# Finding the shear strain between [11-20] and [1-100] that gives Nb2CO (P-6m2) a chosen mean nearest-neighbour distance

Which shear strain between [11-20] and [1-100] gives Nb2CO (P-6m2) a mean nearest-neighbour distance of 2.240 Å, within 0.001 Å? This is found by calculation, with PBE in VASP. Runs are possible only at 0, +1.5, +3 and +4.5 %.

Starting at 0 %, the value comes out at 2.251 Å. +3 % comes next and gives 2.240 Å. The opening run, made at the end of the range, came out too high, which left only one direction to search. That is within the tolerance, so the search ends here.